Among 14 crystals of four elements, one with a minimum direct gap of 2.639 eV, within 0.100 eV, is sought. Calculations with HSE06 in VASP are run one candidate at a time. The crystal structures were relaxed beforehand with another method, r2SCAN.

The mean atomic mass is known for all candidates. It is listed below.

```
candidate    structure  mean atomic mass (u)
Sc2Cd3SnO8          Cm                 48.13
BaHfTi2O7         Imma                 47.60
La2YSc3O9         P3m1                 43.04
GaInBN3           Imm2                 39.56
AlGaSbAs    I2_12_12_1                 73.35
CdGeTeS            R3m                 86.17
CaHfPb2O6         P4mm                 72.90
Cu2HgSiO4       Pmn2_1                 52.47
LaSc4InN6         C2/m                 43.13
ZrHfGe2O8           Pm                 45.25
BaCaSn2O6       P4/mmm                 51.08
TaNbV2O10           Pm                 38.27
Rb2Mg2SbP         P4mm                 62.05
Cs2LiVS4          Fddd                 56.49
```

Earlier results for crystals of four elements show a trend. Those with a higher mean atomic mass mostly have a smaller minimum direct gap. We use this to guide the choice.

First, La2YSc3O9 is calculated. The result is 4.701 eV. The result is above the target. The next choice is Rb2Mg2SbP, with a higher mean atomic mass of 62.05 u. It gives 1.767 eV. By a linear estimate, the target needs a mean atomic mass of about 56.40 u. Among the remaining crystals, Cs2LiVS4 is closest at 56.49 u. Its result is 2.649 eV. The target of 2.639 eV is met by Cs2LiVS4, with 2.649 eV, after three runs.